# Finding the strain along [11-20] under uniaxial stress that gives Sc6InN7 (R-3m) the wanted volume per atom

The goal is a volume per atom of 11.85 Å³ for Sc6InN7 (R-3m), with a tolerance of 0.01 Å³, and the setting we vary is the strain along [11-20] under uniaxial stress. Each run is a PET-OMat-S calculation in UPET 0.3.1. Runs exist for 0, +0.75, +1.5 and +2.25 %. Those are the only settings we can pick from.

Our first setting is 0 %, and it gives 11.74 Å³.

The value so far is too low. We know that stretching a crystal usually gives it more volume, so the next setting should lie on the side that corrects this. That points to +0.75 %, which gives 11.79 Å³.

Using a straight line through the two latest runs, we'd expect the target at about +1.65 %. We run the nearest setting, +1.5 %, and get 11.85 Å³.

Since this is within the tolerance of the target value, there is no need for another run.